**Which of the crystals of space group Pmm2 has the wanted minimum optical phonon frequency**

The task is to find, among 16 crystals of space group Pmm2, one whose minimum optical phonon frequency is 75.84 cm⁻¹, within 4.00 cm⁻¹. I calculate candidates one by one with PET-OMat-S in UPET. The table below lists the bulk modulus of each candidate from earlier calculations.

| candidate | bulk modulus (GPa) |
|---|---|
| ZrHfNb2O8 | 162.24 |
| VWN2 | 354.88 |
| CoNiCu2 | 170.97 |
| Nb4Zn3Ga6Si3 | 124.08 |
| Fe2Ni4PdPt | 128.68 |
| GaAuAsP | 68.06 |
| CuPdSnBi | 78.15 |
| NbPtIrMo5 | 243.74 |
| Cu5PdSn2 | 109.42 |
| Zr2HfVN4 | 233.83 |
| MgHgTeSe | 37.94 |
| Cd2Hg2Te2SeS | 39.30 |
| Fe2Ni3Pd2Ru | 144.99 |
| Ge7Pb | 49.60 |
| PtIrW2 | 297.39 |
| FeNi4Pd2Pt | 186.31 |

For crystals of space group Pmm2, earlier results show the bulk modulus and the minimum optical phonon frequency mostly rising together. I use this to pick the next candidate.

Fe2Ni3Pd2Ru goes first, at 119.75 cm⁻¹. The value is too high. Next is Ge7Pb, with a lower bulk modulus of 49.60 GPa, and it gives 39.39 cm⁻¹. A straight line through the last two results puts the target at a bulk modulus of about 92.87 GPa. Of the crystals left, CuPdSnBi comes nearest (78.15 GPa), and it gives 39.20 cm⁻¹. Against the rule of thumb, CuPdSnBi takes me further from the target. Clearly more than the bulk modulus matters. Since the result lies below the target, I pick Fe2Ni4PdPt, whose bulk modulus is higher at 128.68 GPa. It gives 104.48 cm⁻¹. A linear estimate places the target at a bulk modulus near 106.51 GPa. Among the remaining crystals, Cu5PdSn2 with 109.42 GPa is closest. It gives 73.37 cm⁻¹. It falls within the tolerance, so this crystal is the one, found after five runs.